**Searching crystals of space group I-4 for a target minimum direct gap**

This search covers 11 crystals of space group I-4. The goal is a minimum direct gap of 2.395 eV within 0.100 eV, and we calculate candidates one at a time using PBEsol in GPAW.

Earlier calculations give the mean nearest-neighbour distance of each candidate, listed below.

```
candidate    mean nearest-neighbour distance (Å)
MgCdCl4                                     2.37
HfSnS4                                      2.40
ZrHfTiSiSe8                                 2.45
AlIn4SbP4                                   2.49
YScAg2H8                                    1.88
AlGa4Sb5                                    2.65
CdHgSnS4                                    2.45
InPS4                                       2.13
SiGeSn2O8                                   1.79
Al2AsPO8                                    1.64
Li2ZnSnS4                                   2.36
```

In earlier results for crystals of space group I-4, the ones whose mean nearest-neighbour distance is larger mostly have a minimum direct gap that is smaller, so the mean nearest-neighbour distance is a useful guide here.

We start with CdHgSnS4, which gives a minimum direct gap of 0.942 eV. That is too low, so a crystal with a smaller mean nearest-neighbour distance is next: InPS4, whose mean nearest-neighbour distance is 2.13 Å. It gives 2.402 eV. This is the crystal we were looking for, so the search stops here.